For TaNb3N4 (P3m1), the aim is a density of 10.34 g/cm³, within 0.01 g/cm³, by adjusting the pressure. Each run is calculated with LDA in VASP. No settings other than 0, 3, 6 and 9 GPa were accessible to the calculations.

A first calculation at 0 GPa gives 10.25 g/cm³. Since pressure raises the density and the present value is too low, 6 GPa is the natural next setting. It yields 10.42 g/cm³. By a linear estimate from the last two runs, the target lies at about 3.2 GPa. The nearest setting, 3 GPa, yields 10.34 g/cm³. The result meets the target of 10.34 g/cm³ within the tolerance, so the search stops here.